Calculations in GPAW 26.7.0 with HSE06@PBE give the band gap of one candidate at a time. The search covers 12 crystals that contain gallium. The target is 2.769 eV, within 0.080 eV. The geometry was not relaxed here. That step used PBE beforehand.

Each candidate comes with a known mean atomic mass:

| candidate | structure | mean atomic mass (u) |
|---|---|---|
| Al3GaIn4N8 | Pm | 45.1 |
| Al2Ga2SbAs3 | Fmm2 | 67.5 |
| ZnGa4HgS8 | C2 | 57.2 |
| GaAuGeTe4 | I-4 | 121.4 |
| Zn2Ga3InO8 | Cm | 41.6 |
| Ga4SbAsP2 | Pmm2 | 67.2 |
| Zn2Ga2O5 | P6_3/mmc | 38.9 |
| GaInAsP | P-4m2 | 72.6 |
| YAlGaN3 | Imm2 | 37.9 |
| Ga3InCd2O8 | R-3m | 48.3 |
| GaInS3 | R-3 | 56.1 |
| BaLiGaF6 | P312 | 36.4 |

The choice is guided by earlier results. In crystals that contain gallium, a higher mean atomic mass mostly comes with a smaller band gap.

For BaLiGaF6, the first candidate, the calculation gives 8.328 eV.

Too high. We move to a higher mean atomic mass and pick GaAuGeTe4 (121.4 u). The result is 0.797 eV.

The value is below the target. Next is GaInAsP, with a lower mean atomic mass of 72.6 u. It gives 0.864 eV.

This falls short. A lower mean atomic mass should help, so Ga3InCd2O8 is tried. Its mean atomic mass is 48.3 u, its result 2.690 eV.

That is close enough to 2.769 eV. The search ends after four runs.